Searching over pressure for a target density in Hf3Nb2WN6 (Cmmm)

The aim here is to find the pressure that gives Hf3Nb2WN6 (Cmmm) a density of 13.218 g/cm³, within 0.050 g/cm³. I ran the calculations with PET-MAD-S 1.6 in UPET. The settings are limited to 0, 5, 10 and 20 GPa, so any run has to use one of them.

The first run, at 0 GPa, gave 12.324 g/cm³. The current value is too low. Pressure raises the density, so I chose 10 GPa as the next setting. It gave 12.804 g/cm³. A linear estimate from the last two runs points to about 18.6 GPa. I used 20 GPa, the closest available setting, and it gave 13.231 g/cm³. Since this lies within the tolerance, no further runs were needed. The search took three runs in total.